At which biaxial strain in the (010) plane does the volume per atom of Ni4SiGe3 (Pm) reach 12.503 Å³, within 0.010 Å³? We answer this with LDA calculations in CP2K 2026.2. Only the settings -1.5, 0, +1.5 and +3 % can be computed, and the search is restricted to them.

We start at +3 % and obtain 12.541 Å³.

So far the result is too high. It is known that stretching a crystal usually gives it more volume. This points to +1.5 % as the next setting, which yields 12.497 Å³. With this, the target is met and the search is complete.